This search looks for the share of N replaced by S at which the lattice parameter c of GaInN2 (Pmn2_1) equals 5.44 Å, with a tolerance of 0.03 Å. The calculations are done with CHGNet 0.3.0 in the chgnet package. Results can be obtained at 0, 6.25, 12.5 and 25 %, but not at intermediate settings.

The search begins at 25 %, which gives 6.02 Å.

A value too high at the extreme setting leaves settings on one side only. Of these, 6.25 % comes next. Its result is 5.55 Å.

The last two runs, joined by a straight line, meet the target near 1.9 %. Of the available settings, 0 % is closest. It gives 5.43 Å.

With 5.43 Å at 0 %, the requirement is satisfied. In total, three runs were made.